Calculations with PBEsol in VASP are used to find the strain along [001] under uniaxial stress at which Sr3Ti2SnO9 (P4/mmm) has a volume per atom of 12.207 Å³, within 0.008 Å³. The available settings are limited to -2.4, -1.6, -0.8 and 0 %.

The initial calculation is performed at -0.8 % and yields 12.317 Å³. Because stretching a crystal usually gives it more volume, and the value so far is too high, the search was moved to -2.4 %. A value of 12.212 Å³ was found. The result is close enough to 12.207 Å³, so the search is ended. In total, two runs were made.